# Determination of the biaxial strain in the (10-10) plane at which CdHgS2 (P3m1) attains a specified maximum zone-centre phonon frequency without LO shift

Calculations with Stillinger-Weber in LAMMPS are carried out at several values of the biaxial strain in the (10-10) plane until the maximum zone-centre phonon frequency without LO shift of CdHgS2 (P3m1) lies within 0.60 cm⁻¹ of 365.91 cm⁻¹. The available runs are limited to the settings 0, +0.8, +1.6 and +2.4 %.

A first run at +2.4 % gives 361.82 cm⁻¹. The search began at the end of the range. That first value was too low. So the remaining settings all lie on one side. Next comes +0.8 %, which gives 367.47 cm⁻¹.

From the last two runs, a linear estimate puts the target at about +1.24 %. At +1.6 %, the nearest setting to this, the result is 364.56 cm⁻¹. No available setting meets the target. Settings +0.8 % and +1.6 % are adjacent and bracket 365.91 cm⁻¹, yet both miss it by more than the tolerance. The nearer result, 364.56 cm⁻¹, comes from +1.6 %, and a straight line between the two results crosses the target at roughly +1.23 %.